### Finding the share of As replaced by Sb at which AlAs (zinc blende) has the desired mean nearest-neighbour distance

The question is at which share of As replaced by Sb the mean nearest-neighbour distance of AlAs (zinc blende) reaches 2.4781 Å, within 0.0100 Å. I answered it with LDA calculations in Quantum ESPRESSO 7.5. Runs are restricted to the following settings: 0, 25, 50, 75 and 100 %.

I started at 50 %, which gives 2.5121 Å. The value is above the target. With a single point the direction is unknown, so I tried 75 % next, which gives 2.5437 Å. Linearly, the last two runs point to about 23 %. The nearest setting is 25 %, and the calculation there gives 2.4782 Å. That result is within the tolerance of the target, which ends the search.